Zr2HfTiO8 (Cmm2): the biaxial strain in the (001) plane that gives a volume per atom of 12.152 Å³ within 0.020 Å³ is sought. Each run uses PBEsol in SIESTA. We can compute at 0, +0.8, +1.6 and +2.4 %, and at no setting in between.

The starting run, at 0 %, yields 12.037 Å³. Current result: too low. Because stretching a crystal usually gives it more volume, +0.8 % is the setting to try next. The run gives 12.163 Å³. The target is met within tolerance after two runs. No further runs.